**Screening crystals of space group I-4m2 that contain tellurium for a specified maximum zone-centre phonon frequency without LO shift**

One candidate at a time, the maximum zone-centre phonon frequency without LO shift of 8 crystals of space group I-4m2 that contain tellurium is calculated with LDA in SIESTA until one comes to 376 cm⁻¹, within 6 cm⁻¹.

Earlier calculations give the mean nearest-neighbour distance of each candidate:

| candidate | mean nearest-neighbour distance (Å) |
|---|---|
| Mg3Te2Se | 2.68 |
| MgScTe2I | 2.79 |
| ZnCd2Te3 | 2.69 |
| Mg5TeSe4 | 2.58 |
| Sc2GeTe4 | 2.87 |
| Al2CuAsTe2 | 2.49 |
| Cd3Te2Se | 2.71 |
| Zn2CdTe3 | 2.62 |

The choice follows a trend seen in earlier results for crystals of space group I-4m2 that contain tellurium: where the mean nearest-neighbour distance is larger, the maximum zone-centre phonon frequency without LO shift is mostly lower.

Starting with ZnCd2Te3 gives a maximum zone-centre phonon frequency without LO shift of 188 cm⁻¹.

Since the value is below the target, a candidate with a smaller mean nearest-neighbour distance follows: Al2CuAsTe2, at 2.49 Å. Result: 373 cm⁻¹.

This crystal meets the criterion, so no further candidates are checked.